This search covers 8 sheets that contain antimony. The goal is an electron affinity of 4.22 eV within 0.02 eV, and candidates are calculated one after another using r2SCAN+D3(BJ) in the unnamed code. Previous calculations provide the mean nearest-neighbour distance for every candidate:

| candidate | form | mean nearest-neighbour distance (Å) |
|---|---|---|
| SiSbTe3 | 2 layers | 2.59 |
| BiSbS2I2 | 2 layers | 2.74 |
| Bi4Sb2Te9 | 2 layers | 3.05 |
| In2Bi2Sb2Te9 | single layer | 2.97 |
| SbSe2 | single layer | 2.50 |
| GeSbTe3 | 2 layers | 2.65 |
| Bi5SbTe9 | single layer | 3.07 |
| InSbS | 2 layers | 2.62 |

Earlier results for sheets that contain antimony show that those with a larger mean nearest-neighbour distance mostly have a larger electron affinity. We use this to guide the choice of the next candidate.

The calculation for SiSbTe3, our first candidate, returns 3.86 eV. That is below the target, so the next candidate should have a larger mean nearest-neighbour distance: BiSbS2I2, whose mean nearest-neighbour distance is 2.74 Å. It gives 3.94 eV. Since the value is too low, the next choice is In2Bi2Sb2Te9, whose mean nearest-neighbour distance of 2.97 Å is larger. It yields 4.73 eV. Result of the search: no match. The values computed so far, read against the search rule, place the required mean nearest-neighbour distance between 2.74 Å and 2.97 Å. None of the candidates we have not yet tried lies in that range. The value for BiSbS2I2, 3.94 eV, was the closest.